At which share of Sb replaced by As does the volume per atom of Al3InSb4 (P-43m) reach 28.00 Å³, within 0.30 Å³? Calculations with PBE in VASP 6.6.1 answer this. The settings open to calculation are 0, 25, 50, 75 and 100 %, and no others.

The first run, at 0 %, gives 31.66 Å³. Because the first run, at the end of the range, already came out too high, the search moves to the remaining side and continues with 50 %: 28.16 Å³. That is close enough to the target, so the search stops here.